The question was at which thickness of a film with (001) faces the mean nearest-neighbour distance of NiSi (P2_13) reached 2.2721 Å, within 0.0020 Å. We answered it with r2SCAN calculations in VASP. The available settings were 4.5, 6.7, 8.9 and 11.2 Å. No others could be used.

We started at 6.7 Å. The result was 2.2993 Å. That was too high. One run did not show which way to go, so we tried 11.2 Å. It gave 2.3090 Å. That moved away from the target. So the next run was at 4.5 Å, on the other side. It gave 2.2712 Å. That met the tolerance. The search was over after three runs.